Using PBE in VASP, I search for the biaxial strain in the (11-20) plane that gives CoNiPd (P3m1) a density of 10.17 g/cm³, with a tolerance of 0.02 g/cm³. In this workflow I am limited to the settings -3, -2, -1 and 0 %.

At 0 %, the first calculation yields 9.85 g/cm³. So far the result has been too low. Stretching a crystal usually lowers its density, which is why I chose −1 % for the next run. The result was 9.97 g/cm³. A linear estimate from the last two runs puts the target near −2.7 %, so I run at −3 %, the closest setting available. It gives 10.16 g/cm³. The search is complete after three runs, as the result falls within the tolerance.